**Search among crystals of three elements by effective electron mass**

Among 13 crystals of three elements, the aim is an effective electron mass of 0.305 mₑ within 0.020 mₑ. Candidates are calculated one after another with PBEsol in Quantum ESPRESSO 7.5.

From earlier calculations, the minimum direct gap of every candidate is already known, as listed below.

| candidate | structure | minimum direct gap (eV) |
|---|---|---|
| Ga3In2P5 | C2 | 1.22 |
| Li4SO | P-43m | 2.92 |
| MgZn5Se6 | Pmm2 | 1.40 |
| TiZnO3 | I4/mcm | 1.55 |
| K2SiO3 | Cmc2_1 | 4.00 |
| SrIF | P4/nmm | 4.33 |
| Cu2BrCl | Pmc2_1 | 0.52 |
| Al4AsP3 | R3m | 2.13 |
| LiTaSe2 | P6_3/mmc | 1.54 |
| Rb2PtCl6 | Fm-3m | 1.78 |
| AlBi3O6 | Imm2 | 1.67 |
| Si3Sn3N8 | R3 | 1.49 |
| ZrHf3O8 | Cm | 4.52 |

For crystals of three elements, earlier results point to a trend: a larger minimum direct gap mostly comes with a larger effective electron mass. The choice of candidates follows it. The search begins with AlBi3O6, which gives 0.749 mₑ. The next candidate, Cu2BrCl, has a smaller minimum direct gap (0.52 eV), as the last result was too high. It gives 0.162 mₑ. The last two results, joined by a straight line, point to a minimum direct gap of about 0.80 eV. Taking Ga3In2P5 (1.22 eV), the closest remaining, gives 0.085 mₑ. With Ga3In2P5, the result moved away from the target, so factors other than the minimum direct gap play a part. The search goes on. With the value below the target, TiZnO3 is tried next for its larger minimum direct gap of 1.55 eV. The result is 0.298 mₑ. Since the result falls within the tolerance of the target, this crystal is the answer and the search ends.